# Crystals that contain hafnium selected by their minimum direct gap

One by one, 11 crystals that contain hafnium are calculated with PBEsol in VASP 6.6.1, with the goal of finding a minimum direct gap of 2.645 eV within 0.100 eV. For each candidate, the table below lists the mean nearest-neighbour distance obtained in earlier calculations.

```
candidate,mean nearest-neighbour distance (Å)
ZrHf2GeO8 (P2/m),1.998
Y2HfGeO7 (Cm),1.908
Mg2HfSnO6 (P4/mmm),2.161
ZrHf2SnO8 (P-4m2),2.051
HfCdO3 (R3c),2.082
HfTiGe2O6 (Amm2),1.901
Mg2HfSnO6 (I4/m),2.078
Cs4HfTiCl12 (R-3m),2.661
Li8HfO6 (R-3),1.926
Li2HfF6 (P-31m),2.003
Hf2NbAlO8 (Cmm2),1.966
```

Earlier results for crystals that contain hafnium show that those with a larger mean nearest-neighbour distance mostly have a smaller minimum direct gap. This trend guides the choice among the candidates.

We begin with Li2HfF6, for which the calculation gives 7.744 eV. As the value is too high, the next candidate should have a larger mean nearest-neighbour distance. For Cs4HfTiCl12, with 2.661 Å, the calculation gives 2.385 eV. Being below the target, this result leads us to HfCdO3, which has a smaller mean nearest-neighbour distance of 2.082 Å. The calculation returns 2.420 eV. This is too low, so a crystal with a smaller mean nearest-neighbour distance is chosen next: ZrHf2SnO8, with a mean nearest-neighbour distance of 2.051 Å. It gives 2.628 eV. At 2.628 eV, ZrHf2SnO8 satisfies the target, so the search stops here.